A crystal is sought among 12 crystals that contain zinc whose phonon-limited resistivity at 300 K lies within 0.4 μΩ cm of 5.5 μΩ cm. The candidates are calculated in turn with r2SCAN, run in the unnamed code.

Earlier calculations give the following values of Fermi velocity for the candidates.

| candidate | structure | mean Fermi velocity (×10⁵ m/s) |
|---|---|---|
| LiZn | Fd-3m | 10.7 |
| Zn3Pt | P-6m2 | 8.0 |
| MgScZn2 | Heusler | 7.7 |
| ZnNiSb | half-Heusler | 8.9 |
| ZnPt3 | Cu3Au type | 4.6 |
| ZnPd | P4/mmm | 11.2 |
| ZnPt | WC type | 8.0 |
| ZnIn2 | fluorite | 13.5 |
| Mg2Zn | antifluorite | 9.6 |
| MgZnSn | half-Heusler | 9.0 |
| ZnPt | P4/mmm | 11.9 |
| Zn2InN | R-3m | 5.9 |

For crystals that contain zinc, earlier results suggest that a higher Fermi velocity usually comes with a lower phonon-limited resistivity at 300 K, so the choice follows that trend.

For ZnPt (P4/mmm), chosen first, the result is 3.2 μΩ cm.

This is too low, so a crystal with a lower Fermi velocity is taken next: ZnPd, with 11.2 ×10⁵ m/s. It gives 3.9 μΩ cm.

From a linear estimate, the target corresponds to a Fermi velocity of roughly 9.6 ×10⁵ m/s. We therefore calculate Mg2Zn, whose Fermi velocity of 9.6 ×10⁵ m/s is nearest to this, and obtain 5.6 μΩ cm.

The search ends here after three runs: this crystal meets the target.